### Finding the strain along [100] under uniaxial stress at which ZnBeS2 (P-4m2) reaches a target volume per atom

The question here is at which strain along [100] under uniaxial stress the volume per atom of ZnBeS2 (P-4m2) reaches 17.23 Å³, within 0.01 Å³, and we answer it with PET-OMat-S calculations in UPET. Keep in mind, though, that runs are possible at -0.5, 0, +0.5 and +1 % and nowhere in between.

We start at 0 %, which gives 17.19 Å³. What we have so far is too low. Physics helps here: stretching a crystal usually gives it more volume. Following that, the next setting is +0.5 %, and it gives 17.24 Å³.

So we have hit the target of 17.23 Å³ within the tolerance, and it took two runs in total. For exactly 17.23 Å³, interpolation between the runs gives about +0.400 %.